### A substitution energy to order: choosing from lead-doped crystals

Using r2SCAN in the unnamed plane-wave code, I searched 11 lead-doped crystals for a substitution energy of 8.3 eV, within 0.3 eV, one calculation at a time.

For each candidate, the distance to the site's neighbours is known from earlier calculations. Here are the values.

```
candidate  crystal structure                      defect  mean distance to neighbours (Å)
Ta2VC3                  Immm  Pb-doped, cell of 30 atoms                           2.3211
SrCu2Sb2                Cmme  Pb-doped, cell of 30 atoms                           2.7315
Y3In2N5                 R-3m  Pb-doped, cell of 30 atoms                           2.4986
GaP                 wurtzite  Pb-doped, cell of 36 atoms                           2.6454
AlGaW2B2                Amm2  Pb-doped, cell of 30 atoms                           2.5507
Sc3GaO6                  R-3  Pb-doped, cell of 40 atoms                           2.2909
ZnGeAs2                I-42d  Pb-doped, cell of 40 atoms                           2.6724
AlAgTe2                I-42d  Pb-doped, cell of 32 atoms                           3.0976
InPt7                  Fm-3m  Pb-doped, cell of 32 atoms                           2.8560
Cu3AsS4               Pmn2_1  Pb-doped, cell of 32 atoms                           2.8079
Cu5Au3Sn8               P2/m  Pb-doped, cell of 32 atoms                           2.8696
```

Earlier results for lead-doped crystals show that those with a larger distance to the site's neighbours mostly have a lower substitution energy, and I used this to guide my choice. I started with Pb-doped ZnGeAs2, which gives 0.6 eV. Since the value is too low, I chose Pb-doped Sc3GaO6, with a distance to the site's neighbours of 2.2909 Å, which is smaller. The result is 8.3 eV. Pb-doped Sc3GaO6 meets the target with 8.3 eV, after two runs.